### Which of the crystals of space group Pmm2 has the transverse speed of sound we want

We look for a crystal with a transverse speed of sound of 1.88 km/s, within 0.07 km/s, among 9 crystals of space group Pmm2, calculating one candidate after another with PBEsol in GPAW.

For each candidate, the mean nearest-neighbour distance has already been calculated. Those values are as follows.

| candidate | mean nearest-neighbour distance (Å) |
|---|---|
| Al8As7P | 2.4390 |
| MgGeCS | 2.1039 |
| BaHf2PbO6 | 2.1855 |
| Cd3HgSe2S2 | 2.5678 |
| Si11Ge | 2.3579 |
| Mg3CdTe2SeS | 2.5823 |
| ZnHgTeSe | 2.5673 |
| ScZrTaV | 2.8374 |
| BaZr2PbO6 | 2.1615 |

Looking at earlier results for crystals of space group Pmm2, a larger mean nearest-neighbour distance generally comes with a lower transverse speed of sound. This trend, limited to crystals of space group Pmm2, shapes the search. We start with Al8As7P, which gives 3.37 km/s. That is too high, so the next candidate should have a larger mean nearest-neighbour distance: Mg3CdTe2SeS, with 2.5823 Å. It gives 1.87 km/s. This is the crystal being sought, so the search ends here.